CsRbPdCl6 (F-43m): the share of Cl replaced by Br that gives a mean nearest-neighbour distance of 2.6362 Å within 0.0080 Å is sought. Each run uses r2SCAN in VASP. We can compute at 0, 16.7, 50, 83.3 and 100 %, and at no setting in between.

Run 1: 83.3 %, result 2.7317 Å. Above target. One run does not show which way to go, so 100 % is tried next: 2.7762 Å.

The last two runs put the target at about 47 % on a straight line. The closest setting, 50 %, gives 2.6815 Å. Drawing a line through the last two results gives about 26 %. At 16.7 % the result is 2.6343 Å. That meets the target of 2.6362 Å within tolerance. Search closed after four runs.